Find the pressure for which the lattice parameter c of CeRuPO (P4/nmm) is 7.51 Å, to within 0.03 Å. The lattice parameter c comes from LDA calculations in VASP 6.6.1. The available settings are 0, 5, 10, 15 and 20 GPa. There are no runs at any other setting.

The first calculation, at 0 GPa, yields 7.79 Å. We know that pressure usually shortens the lattice parameters. With the current value too high, that points to 10 GPa, and the run there gives 7.50 Å.

That meets the target of 7.51 Å within the tolerance, which ends the search. For exactly 7.51 Å, interpolation between runs gives about 9.66 GPa.